The task is to pick out, from 12 crystals of three elements, a crystal whose band gap is 1.8 eV within 0.1 eV. Candidates are run one after another with PBE+D3(BJ) in CP2K 2026.2. The crystal structures used here come from relaxations done with PBE. The table gives the mean atomic mass of every candidate, already known before the search.

| candidate | mean atomic mass (u) |
|---|---|
| Al3Ga2Sb5 (Cm) | 83 |
| CdCu5O6 (P3m1) | 44 |
| Ag2BrCl (Fd-3m) | 83 |
| Al5InP6 (Cm) | 36 |
| AlGa5As6 (P3m1) | 69 |
| Mg3B2S6 (Pnnm) | 26 |
| AlGa2N3 (P3m1) | 35 |
| NaSbO3 (R-3) | 39 |
| Zn4SnO5 (R3m) | 46 |
| Al4GaP5 (R3m) | 33 |
| GaInSe3 (P6_3/mmc) | 84 |
| Si2GeN4 (P2_1/m) | 26 |

In earlier results for crystals of three elements, a smaller band gap was mostly found together with a higher mean atomic mass. This steers the choice.

Began with AlGa2N3 and got 2.2 eV. Result above target. Next candidate CdCu5O6, whose mean atomic mass of 44 u is higher. It gives 0.0 eV. A straight line through the last two results puts the target at a mean atomic mass of about 37 u. Nearest of those left is Al5InP6, at 36 u, and it gives 1.9 eV. This is the crystal sought (target 1.8 eV). Search stopped after three runs.